## Finding the strain along [001] under uniaxial stress that gives CsCdF3 (cubic perovskite) the wanted band gap

Using r2SCAN in VASP 6.6.1, I vary the strain along [001] under uniaxial stress until the band gap of CsCdF3 (cubic perovskite) is 3.937 eV to within 0.007 eV. My runs have to be done at one of 0, +1.2, +2.4 and +3.6 %.

I started at 0 % and got 4.082 eV. My starting point was already at the end of the range, and the result there was too high. That leaves only one direction to go, so the next run was +1.2 %, which gave 4.033 eV. A straight line through the last two runs reaches the target at about +3.6 %. The nearest setting available is +3.6 %, which gives 3.941 eV. This one is within tolerance: 3.941 eV at +3.6 %, after three runs.